At which strain along [111] under uniaxial stress does the mean nearest-neighbour distance of Si3As4 (P-43m) come to 2.387 Å, within 0.002 Å? Calculations with r2SCAN, run in GPAW, are used to answer this. Only the settings -4.5, -3, -1.5 and 0 % can be used for runs.

At 0 %, the first result is 2.401 Å. The value so far is too high. Since stretching a crystal usually moves its atoms apart, -3 % was run next. It gave 2.372 Å. A linear estimate from the last two runs puts the target near -1.4 %. The closest setting available is -1.5 %, which gives 2.386 Å. The target of 2.387 Å is met within the tolerance. The search is complete after three runs.

The runs are collected in the following table, in the order in which they were carried out.

```
strain (%)  mean nearest-neighbour distance (Å)
0                                         2.401
-3                                        2.372
-1.5                                      2.386
```